## Identifying a crystal with a given mean nearest-neighbour distance among crystals of space group P-3m1

Among 9 crystals of space group P-3m1, we look for a mean nearest-neighbour distance of 2.970 Å, allowing a tolerance of 0.030 Å. The mean nearest-neighbour distance is computed with MACE-MPA-0 in MACE, one candidate at a time. For all candidates, the mean atomic mass is known in advance, as given in the following table.

| candidate | mean atomic mass (u) |
|---|---|
| Co2NiCu3 | 61.20 |
| ZrNb2N3 | 53.18 |
| HfTa2C3 | 96.07 |
| CsAu3Se2 | 146.96 |
| SrSi2Ge2 | 57.81 |
| HfCrN2 | 64.62 |
| Cd2SnTeSe2 | 104.85 |
| Sr2NbSbTe6 | 115.55 |
| Ge3Se2S | 67.98 |

In crystals of space group P-3m1, as earlier results show, those with a higher mean atomic mass mostly also have a larger mean nearest-neighbour distance. The search is directed accordingly. Starting with ZrNb2N3, we obtain a mean nearest-neighbour distance of 2.241 Å. The result lies below the target. Moving to a higher mean atomic mass, we calculate Sr2NbSbTe6 (mean atomic mass 115.55 u) and find 3.010 Å. The last two results define a straight line that reaches the target at a mean atomic mass of about 112.31 u. The nearest candidate still available is Cd2SnTeSe2, with 104.85 u, and its result is 2.951 Å. This crystal is therefore the one that was sought, and the search ends after three runs.